Question: what biaxial strain in the (100) plane gives Mg2InTlH6 (P4/mmm) a density of 4.638 g/cm³, within 0.010 g/cm³? Runs at several settings with PET-OMat-S in UPET 0.3.1 answer it. The available settings are 0, +1.2, +2.4 and +3.6 %. Runs at other values are not possible.

A first calculation at 0 % gives 4.784 g/cm³. The value so far is too high. Since stretching a crystal usually lowers its density, the next setting should lie on the side that corrects this, so the next run uses +2.4 %. It gives 4.644 g/cm³. That is close enough to the target 4.638 g/cm³, and the search ends after two runs.